We look for a band gap of 1.572 eV, to within 0.100 eV, among 12 crystals of 5 elements, calculating the candidates one by one with PBE in CP2K 2026.2. Before starting, we gather the formation energies of the candidates from earlier calculations, as shown in the table below.

| candidate | formation energy (eV/atom) |
|---|---|
| MgHfTiPbO6 (R3m) | -2.58 |
| BaNa2Sr3Li2H12 (P-4m2) | -0.41 |
| CaLaTiAlO6 (F-43m) | -3.16 |
| NaLiTa2Ge2O10 (C2) | -2.30 |
| Li2Ta3NbIn2N8 (C222) | -0.62 |
| YScAlInN4 (P2/m) | -1.06 |
| CaZrSnPbO6 (F-43m) | -2.18 |
| ZrHf2Si2GeN8 (C2) | -1.12 |
| YCd4SbS2O2 (P4/mmm) | -0.76 |
| AlFeBiAsO6 (R3) | -1.53 |
| Mg2ZnCdAgAu (P-6m2) | -0.23 |
| BaCaYNbO6 (F-43m) | -2.99 |

For crystals of 5 elements, earlier results suggest that the band gap is mostly smaller where the formation energy is higher. We let this guide the search.

We start with ZrHf2Si2GeN8, which gives 1.776 eV.

Too high, so we move to a higher formation energy and try YScAlInN4 (-1.06 eV/atom). Its result is 1.496 eV.

The value agrees with the target within the tolerance, and the search is complete after two runs.